Finding the pressure that gives CO2 (Pnma) a chosen change in volume per atom

At what pressure does the change in volume per atom of CO2 (Pnma) reach -9.697 %, to within 0.500 %? We answer this with HSE06+D3 calculations in VASP. Calculations are available only at 0.5, 1, 1.5 and 2 GPa, so the answer has to be one of these settings.

The search opens with a run at 1.5 GPa, which gives -12.923 %.

We are below the target, but one result is not enough to fix the direction. A run at 1 GPa gives -9.753 %.

The result is therefore acceptable and no further runs are needed.